Which of 15 crystals of two elements has a c-axis phonon-limited resistivity at 300 K of 10.76 μΩ cm, within 0.70 μΩ cm? We calculate the c-axis phonon-limited resistivity at 300 K for one candidate at a time with PBEsol in the unnamed code. For each candidate, the Fermi velocity is known from earlier calculations. The table shows these values.

<table>
<tr><th>candidate</th><th>mean Fermi velocity (×10⁵ m/s)</th></tr>
<tr><td>Cu2Pd (I4/mmm)</td><td>8.517</td></tr>
<tr><td>V2W (I4/mmm)</td><td>4.313</td></tr>
<tr><td>Ag3Au (I4/mmm)</td><td>12.885</td></tr>
<tr><td>NiRu (P4/nmm)</td><td>3.503</td></tr>
<tr><td>WGe (WC type)</td><td>4.934</td></tr>
<tr><td>PtRh (I4_1/amd)</td><td>3.813</td></tr>
<tr><td>WSi (WC type)</td><td>4.910</td></tr>
<tr><td>PtTe (NiAs type)</td><td>6.682</td></tr>
<tr><td>MgCu2 (P6/mmm)</td><td>10.217</td></tr>
<tr><td>TaCu2 (P6/mmm)</td><td>5.274</td></tr>
<tr><td>Pt3W (I4/mmm)</td><td>4.216</td></tr>
<tr><td>NiIr (R-3m)</td><td>3.465</td></tr>
<tr><td>W2Mo (CdI2 type)</td><td>7.931</td></tr>
<tr><td>CuRh (P-3m1)</td><td>3.377</td></tr>
<tr><td>CuRu3 (P-6m2)</td><td>5.192</td></tr>
</table>

For crystals of two elements, earlier results link the two properties. Those with a higher Fermi velocity mostly have a lower c-axis phonon-limited resistivity at 300 K. The next candidate is chosen on this basis.

First candidate: PtRh. Result: 9.08 μΩ cm. This falls short. The next candidate, CuRh, has a lower Fermi velocity of 3.377 ×10⁵ m/s. Its result is 11.00 μΩ cm. This crystal meets the target of 10.76 μΩ cm. The search ends here.